The aim is to find, among 11 crystals of space group R-3m that contain nitrogen, a crystal whose static permittivity is 20.86 within 2.00. Each candidate is calculated in turn with PBEsol in VASP 6.6.1.

Previous calculations give the band gap of all candidates. They are shown in the following table.

```json
[
  {"candidate": "Sc2Al2GaN5", "band gap (eV)": 0.6},
  {"candidate": "Ca2BrN", "band gap (eV)": 2.3},
  {"candidate": "Sr2BIN2", "band gap (eV)": 2.4},
  {"candidate": "RbN3", "band gap (eV)": 4.1},
  {"candidate": "LiN3", "band gap (eV)": 3.6},
  {"candidate": "KN3", "band gap (eV)": 4.3},
  {"candidate": "NaTaN2", "band gap (eV)": 1.2},
  {"candidate": "HfSi5N8", "band gap (eV)": 1.8},
  {"candidate": "Ca2NCl", "band gap (eV)": 2.2},
  {"candidate": "MgZrN2", "band gap (eV)": 1.0},
  {"candidate": "NaN3", "band gap (eV)": 4.0}
]
```

We rely on a trend found in earlier results for crystals of space group R-3m that contain nitrogen. A larger band gap there mostly comes with a lower static permittivity. This trend informs which candidate to try.

The search starts with Ca2NCl, which gives 13.43. Too low a result calls for a smaller band gap. The candidate HfSi5N8, at 1.8 eV, gives 20.92. This crystal meets the target within the tolerance. The search is complete.